To find the pressure for which the lattice parameter a of Zr3TiS8 (Amm2) is 4.2974 Å (within 0.0020 Å), I ran a series of PBE calculations in VASP. Only 0, 1.5, 3 and 4.5 GPa can be used as settings.

I started at 0 GPa, which gives 4.3036 Å. The value so far is too high. Since pressure usually shortens the lattice parameters, I moved to 3 GPa, which gave 4.2849 Å. A linear estimate from the last two points gives about 1.0 GPa, so I chose the nearest available setting, 1.5 GPa. This yields 4.2976 Å. This is within the tolerance of the target, so I stopped the search here.